Finding a match for a given formation energy in crystals of four elements

There are 13 crystals of four elements. We need one with a formation energy of -2.074 eV/atom within 0.100 eV/atom. Each candidate is run separately with r2SCAN in the unnamed plane-wave code.

Earlier calculations give the mean nearest-neighbour distance of each candidate:

```
candidate     structure  mean nearest-neighbour distance (Å)
Ca4BiPO            I4mm                               2.5945
ScAlGa2N4         P-42m                               1.9420
Ti2NbPbO6        P4/mmm                               2.0786
LuScV2O8          I-4m2                               1.7852
Ga3CuP2Se2        P-4m2                               2.3737
ScSnSe2I          I-4m2                               2.7633
GaInAsP      I2_12_12_1                               2.4470
SiGeSn2O8          C2/m                               1.8701
Mn2FeCo2Ni7          Pm                               2.4751
TaCu3Se2S2         Cmm2                               2.3506
ZrHfSi2O8            Cm                               1.7742
Ti2RuMoN2          Imm2                               2.0745
TaCu5RhMo          Amm2                               2.5689
```

Guide for the choice: among crystals of four elements, a larger mean nearest-neighbour distance has mostly come with a higher formation energy in earlier results.

TaCu5RhMo is calculated first and gives 0.140 eV/atom. The result is above target. We move to a smaller mean nearest-neighbour distance and pick SiGeSn2O8 (1.8701 Å). Result: -2.022 eV/atom. The target was -2.074 eV/atom. This crystal meets it, so the search stops.